This section determines the biaxial strain in the (001) plane at which the mean nearest-neighbour distance of Si2GeO6 (C2) reaches 1.609 Å, within 0.001 Å. The question is answered by calculations with rigid-ion Morse in LAMMPS 22 Jul 2025. Only the settings 0, +1.2, +2.4 and +3.6 % are accessible to calculation.

An initial calculation at +2.4 % yields 1.615 Å. It is known that stretching a crystal usually moves its atoms apart. As the value at this stage is too high, the search proceeds to +1.2 %, which gives 1.612 Å. A straight line through the last two runs reaches the target at about 0.0 %. The nearest available setting is 0 %, which gives 1.610 Å. This agrees with the target within the tolerance, so no further calculation is required.

The runs described above are listed in the following table in the order in which they were carried out.

| strain (%) | mean nearest-neighbour distance (Å) |
|---|---|
| 2.4 | 1.615 |
| 1.2 | 1.612 |
| 0 | 1.610 |